Which of 11 gold-doped crystals has a change in volume per atom of 2.56 %, within 0.10 %? We calculate the change in volume per atom with r2SCAN in VASP 6.6.1, one candidate at a time.

The table below gives the distance to the site's neighbours for each candidate, taken from earlier calculations.

| candidate | crystal structure | defect | mean distance to neighbours (Å) |
|---|---|---|---|
| MnGeO3 | R-3 | Au-doped, cell of 40 atoms | 2.3726 |
| PbS | rock salt | Au-doped, cell of 32 atoms | 3.0122 |
| SiC | P6_3mc | Au-doped, cell of 32 atoms | 2.1329 |
| CaMg3 | Fm-3m | Au-doped, cell of 32 atoms | 3.0156 |
| SrZn2P2 | P-3m1 | Au-doped, cell of 30 atoms | 2.5762 |
| Cu2HgGeS4 | I-42m | Au-doped, cell of 32 atoms | 2.4860 |
| Ge3N4 | Fd-3m | Au-doped, cell of 28 atoms | 2.1125 |
| ZrAg | P4/nmm | Au-doped, cell of 32 atoms | 3.1286 |
| BaPd2 | cubic Laves | Au-doped, cell of 24 atoms | 2.8415 |
| InCu2Ag3 | P-6m2 | Au-doped, cell of 24 atoms | 2.9184 |
| MgO | rock salt | Au-doped, cell of 32 atoms | 2.2638 |

We can use a trend from earlier results for gold-doped crystals: those with a larger distance to the site's neighbours mostly show a smaller change in volume per atom.

1. Au-doped PbS is the first candidate. Its result is −0.10 %.
2. Because the last result is too low, the next choice is Au-doped Cu2HgGeS4, a crystal with a smaller distance to the site's neighbours (2.4860 Å). It gives −0.90 %.
3. With Au-doped Cu2HgGeS4, the result moved the wrong way. The rule of thumb is only a rough guide, and the distance to the site's neighbours is not all that matters. We carry on. Since the result is below the target, the next candidate should have a smaller distance to the site's neighbours. We choose Au-doped Ge3N4 (2.1125 Å), which gives 2.46 %.

This crystal therefore meets the target of 2.56 %, and the search is complete.